Solution: tuning the strain normal to the plane of NbWMoS6 (Cm) through the biaxial strain in the (010) plane

Problem: at which biaxial strain in the (010) plane does the strain normal to the plane of NbWMoS6 (Cm) reach -0.36 %, within 0.09 %? I answer this with r2SCAN+D3(BJ) calculations in VASP 6.6.1. Runs are only possible at -3, -1.5, +1.5 and +3 %.

I start at -3 %, which gives 1.03 %. With the value too high, I use the fact that a crystal that is stretched in a plane usually gets thinner across it and pick -1.5 % next. This gives 0.46 %.

A straight line through the last two runs reaches the target at about +0.7 %. The nearest available setting is +1.5 %, which gives -0.40 %. The result lies within the tolerance, and I end the search.